## Volume per atom of CoPtSeO (R3m) as a function of strain along [1-100] under uniaxial stress

Runs with optB88-vdW in VASP 6.6.1 are used to find the strain along [1-100] under uniaxial stress at which CoPtSeO (R3m) reaches a volume per atom of 14.27 Å³. A deviation of up to 0.01 Å³ is accepted. We can run at 0, +0.75, +1.5 and +2.25 %. No other settings are possible.

First run: at 0 %, the value is 14.22 Å³. The value so far is too low. We know that stretching a crystal usually gives it more volume. This points to +0.75 % as the next setting. It gives 14.27 Å³. This result meets the target. The search stops after two runs.